At which biaxial strain in the (001) plane does the mean nearest-neighbour distance of AlGa5N6 (Cm) reach 1.9351 Å, within 0.0020 Å? Calculations with SevenNet-l3i5 in SevenNet can answer this. Runs were possible at a fixed set of settings only. These were -3.6, -2.4, -1.2 and 0 %.

The search begins at 0 %, with a result of 1.9448 Å.

The search tries −1.2 % next and gets 1.9351 Å. The reason for this choice is simple. The value was too high, and stretching a crystal usually moves its atoms apart. The target is reached, and the search ends after two runs.